### Searching crystals of three elements for a wanted shear modulus

Our task is to find, among 12 crystals of three elements, a crystal whose shear modulus is 52 GPa, within 5 GPa. We use PET-OMat-S in UPET and calculate one candidate after another.

Earlier calculations give us the volume per atom of every candidate, listed here:

| candidate | volume per atom (Å³) |
|---|---|
| YGaN2 (P4/mmm) | 12.85 |
| AlMoC2 (P-6m2) | 11.64 |
| NbVSi2 (R-3m) | 15.85 |
| MnFe2Co (P2/m) | 11.32 |
| PdPtSi (Amm2) | 14.62 |
| Mg3TeSe2 (P-3m1) | 22.78 |
| TiMoN2 (P312) | 9.91 |
| PdPt3Si4 (Cc) | 15.26 |
| MnCoB2 (Pmn2_1) | 8.06 |
| AlCu4Ag3 (Pmm2) | 14.44 |
| CaPbH4 (Pmn2_1) | 13.12 |
| In2Cu2Au (P3m1) | 18.55 |

Earlier results for crystals of three elements show that those with a larger volume per atom mostly have a lower shear modulus. We use this to guide our choice.

First we calculate MnCoB2 and get a shear modulus of 149 GPa. Too high. So we look for a larger volume per atom and choose PdPt3Si4, at 15.26 Å³. Its result is 63 GPa. With a straight line through the last two results, the target should be at a volume per atom of about 16.18 Å³. Nearest to that among the rest is NbVSi2, at 15.85 Å³, which gives 49 GPa. That is the crystal we wanted. The search ends here.